## Using share of F replaced by H to adjust the density of NaF (rock salt)

Our task is to find the share of F replaced by H that brings the density of NaF (rock salt) to 1.93 g/cm³, within 0.07 g/cm³. Each trial is a calculation with rev-vdW-DF2, run in CP2K. The choice is restricted. Runs are possible at 0, 25, 50, 75 and 100 %, and not at values in between.

We start at 75 %. The result is 1.80 g/cm³.

Too low. Since one run gives no direction, the next run is at 100 %, and it yields 1.47 g/cm³.

This moved the value away from the target, so we go the other way. At 25 % the result is 2.46 g/cm³.

The target lies between the results at 25 % and at 75 %. So the next run is at 50 %, between the two. It gives 2.13 g/cm³.

No setting gives a result within the tolerance. The target, 1.93 g/cm³, lies between the results for the neighbours 50 % and 75 %. The closer of these is 75 %, at 1.80 g/cm³. If we interpolate linearly, the target would be reached at about 65 %.